## Choosing the share of In replaced by Al for a target formation energy in ScIn2N3 (Cc)

Our goal here: a formation energy of -0.84 eV/atom for ScIn2N3 (Cc), within 0.05 eV/atom, by choosing the right share of In replaced by Al. All runs are done with MACE-MPA-0 in MACE. The available settings are 0, 25, 50, 75 and 100 %. Nothing in between can be computed.

Our starting point is 75 %, with a result of -1.23 eV/atom. The value is below the target, but from a single run we cannot tell the direction. A second run at 50 % gives -0.99 eV/atom. The linear estimate from the last two runs is about 34 %. At 25 %, the nearest available setting, we get -0.76 eV/atom. Here the search runs out of settings. -0.84 eV/atom lies between what 25 % and 50 % give, but both results are outside the tolerance. The nearer one comes from 25 %, with -0.76 eV/atom. A straight line between the two results suggests about 34 % as the setting that would reach the target.